The question here is at which pressure the mean nearest-neighbour distance of Ga2B2AsN3 (Pmm2) reaches 1.7069 Å, within 0.0008 Å. Calculations with rev-vdW-DF2 in VASP answer it. One thing to be aware of is that the setting cannot be varied freely. Runs are possible at 0, 2, 4, 6 and 8 GPa and at no other values.

The first run, at 0 GPa, gives 1.7187 Å. The current result is too high, and pressure usually brings the atoms closer together. Putting those two together, the next setting to try was 2 GPa. It gave 1.7143 Å. If the value changed linearly, the target would be reached near 5.4 GPa. So the next run is at 6 GPa, the nearest setting available, giving 1.7066 Å. This is close enough to the target of 1.7069 Å, and the search ends after three runs.